We searched 16 crystals of space group Pm-3m that contain nitrogen for a crystal whose Young's modulus equals 188.5 GPa to within 10.0 GPa, calculating one candidate at a time with PBEsol in the unnamed code. For each candidate, the formation energy was already available from earlier calculations and is listed here.

| candidate | formation energy (eV/atom) |
|---|---|
| HfTi3CN3 | -1.678 |
| CdNi3N | -0.147 |
| ZrV3N4 | -1.218 |
| Nb4CN3 | -1.035 |
| Y3ZnN | -0.868 |
| Hf3VN4 | -1.655 |
| Th3YN4 | -1.708 |
| Zr4As3N | -0.970 |
| Hf3SiN4 | -1.287 |
| HfTi3N4 | -1.878 |
| Zr4CN3 | -1.713 |
| Ti4BN3 | -1.603 |
| NbSi3N4 | -0.005 |
| Hf3InN4 | -1.228 |
| La3AlN | -0.795 |
| Zr3HfCN3 | -1.701 |

Among crystals of space group Pm-3m that contain nitrogen, earlier results showed that the Young's modulus was mostly lower where the formation energy was higher, and candidates were chosen accordingly. The search began with Zr3HfCN3, which gave 424.9 GPa. The value was above the target. A crystal with a higher formation energy, La3AlN at -0.795 eV/atom, was calculated next and yielded 111.8 GPa. From the last two results, a straight line indicated a formation energy of about -1.017 eV/atom. Of the crystals not yet calculated, Nb4CN3 (-1.035 eV/atom) was closest and gave 454.8 GPa. The straight line through the previous two results reached the target at a formation energy of about -0.849 eV/atom. Among those left, Y3ZnN was nearest, at -0.868 eV/atom, and its result was 151.7 GPa. According to a linear estimate, the target corresponded to a formation energy of about -0.888 eV/atom. The next candidate was Zr4As3N (-0.970 eV/atom), which gave 184.9 GPa. This crystal was therefore the one sought, and the search ended.